### A screen of crystals of the CsCl type for a chosen Fermi velocity

This search covered 16 crystals of the CsCl type and sought a Fermi velocity of 9.33 ×10⁵ m/s, within 0.30 ×10⁵ m/s. Each candidate was calculated individually with revPBE using GPAW.

Earlier calculations had provided the mean nearest-neighbour distance for every candidate, as summarised in the following table.

```
candidate  mean nearest-neighbour distance (Å)
AlFe                                    2.5101
TiPd                                    2.7674
AlCo                                    2.4888
FeCo                                    2.4862
AlPd                                    2.6795
ZrCu                                    2.8505
InPd                                    2.8788
GaCo                                    2.5175
TiFe                                    2.5745
InRh                                    2.8211
TiCo                                    2.6031
VFe                                     2.5196
NbCu                                    2.7223
AlRu                                    2.6155
CoSi                                    2.4305
InSb                                    3.3085
```

Candidates were chosen according to earlier findings for crystals of the CsCl type, in which a larger mean nearest-neighbour distance mostly accompanied a higher Fermi velocity.

The search started with InRh and obtained 3.90 ×10⁵ m/s. As the result was too low, InSb followed, with a larger mean nearest-neighbour distance of 3.3085 Å. It gave 11.29 ×10⁵ m/s. This result was too high, so a crystal with a smaller mean nearest-neighbour distance was taken next: InPd, with 2.8788 Å, gave 9.40 ×10⁵ m/s. The result met the target of 9.33 ×10⁵ m/s within the tolerance, and this crystal was taken as the one sought.